The question is at which biaxial strain in the (0001) plane the volume per atom of Nb2Se3S (P-6m2) reaches 20.815 Å³, within 0.020 Å³. Calculations with PBE+D3(BJ) in the unnamed plane-wave code answer it. Only the settings 0, +0.5, +1 and +1.5 % are available for runs.

Run 1: +1.5 %. Result: 21.119 Å³. The current value is too high. It is known that stretching a crystal usually gives it more volume. The next setting is chosen on that basis. The run uses +1 %. It gives 20.960 Å³. By a straight line through the last two points, the target lies near +0.54 %. +0.5 % is the nearest setting available. It yields 20.804 Å³. This value is within the tolerance around the target of 20.815 Å³. The search is complete after three runs.

The following table gives every run described so far. The rows follow the order in which the runs were made.

```
strain (%)  volume per atom (Å³)
1.5                       21.119
1                         20.960
0.5                       20.804
```